Problem: from 16 films that contain molybdenum, find a crystal with a surface energy of 1.858 J/m² (tolerance 0.070 J/m²). The surface energy is computed with PBE in Quantum ESPRESSO for one candidate at a time.

The table below gives the mean nearest-neighbour distance of every candidate, taken from earlier calculations.

| candidate | crystal structure | film | mean nearest-neighbour distance (Å) |
|---|---|---|---|
| Zr3MoN4(11-20) | P-6m2 | 4.7 Å | 2.07 |
| NbW2Mo3(010) | Amm2 | 6.8 Å | 2.71 |
| TiMo(010) | Cmmm | 9.3 Å | 2.68 |
| WMo4(100) | C2/m | 19.4 Å | 2.67 |
| WMo3(0001) | R-3m | 5.5 Å | 2.53 |
| WMo3N2(010) | Imm2 | 4.2 Å | 2.10 |
| WMoC2(10-10) | P-3m1 | 10.1 Å | 2.15 |
| TaW2Mo2(110) | I4/mmm | 6.8 Å | 2.68 |
| MoO2(001) | P4_2/mnm | 6.4 Å | 1.87 |
| MoSi2C3(010) | Imm2 | 19.3 Å | 1.88 |
| W2MoSi6(100) | C2/m | 11.8 Å | 2.51 |
| Ni4ReMo(100) | C2/m | 15.3 Å | 2.52 |
| HfMo(010) | Cmmm | 14.7 Å | 2.77 |
| MoP2(010) | Cmc2_1 | 11.2 Å | 2.28 |
| TiMo2(010) | Fmmm | 9.1 Å | 2.69 |
| W2MoSi5Ge(010) | Cm | 9.2 Å | 2.54 |

Among films that contain molybdenum, earlier results show a common trend: the larger the mean nearest-neighbour distance, the higher the surface energy, in most cases. This trend directs the search.

For WMoC2(10-10), chosen first, the result is 2.315 J/m².

Since the value exceeds the target, we turn to a crystal with a smaller mean nearest-neighbour distance, MoSi2C3(010) (1.88 Å). Its result is 1.492 J/m².

Linear estimate from the last two results: the target should lie at a mean nearest-neighbour distance near 2.00 Å. The closest remaining candidate is Zr3MoN4(11-20), with 2.07 Å. Its result is 1.826 J/m².

With a result this close to 1.858 J/m², this crystal is the one looked for, and the search is complete.